We want the strain along [001] under uniaxial stress at which the uniaxial stress of TaNO (C2/m) comes to 2.03 GPa, give or take 0.40 GPa. Calculations with PBEsol in VASP 6.6.1 should tell us. The choice is restricted to the settings we can actually run, which are -1.6, -0.8, +0.8 and +1.6 %.

We start at -1.6 % and get -4.42 GPa. So far the result is too low. We know that more stretching needs more tensile stress, so that points to -0.8 % as the next setting. It gives -2.23 GPa. The straight line through the two most recent runs hits the target around +0.76 %. At +0.8 %, the nearest available setting, we get 2.27 GPa. That result is within the tolerance, which wraps up the search after three runs.

The table below lists every run from this memo in the order it was carried out.

```json
[
  {"strain (%)": -1.6, "uniaxial stress (GPa)": -4.42},
  {"strain (%)": -0.8, "uniaxial stress (GPa)": -2.23},
  {"strain (%)": 0.8, "uniaxial stress (GPa)": 2.27}
]
```